## Lattice parameter c of Ni3Cu3Sn2 (R-3m) as a function of pressure

The target is a lattice parameter c of 20.292 Å for Ni3Cu3Sn2 (R-3m), within 0.030 Å. The setting to vary is the pressure. Each run uses PET-OMat-S in UPET. The choice of setting is limited to 0, 5, 10 and 15 GPa.

The calculation at 10 GPa comes first. It gives 20.458 Å. The current value is too high. Physics tells us that pressure usually shortens the lattice parameters. This points to 15 GPa, which gives 20.282 Å. This meets the target 20.292 Å. No further runs are needed.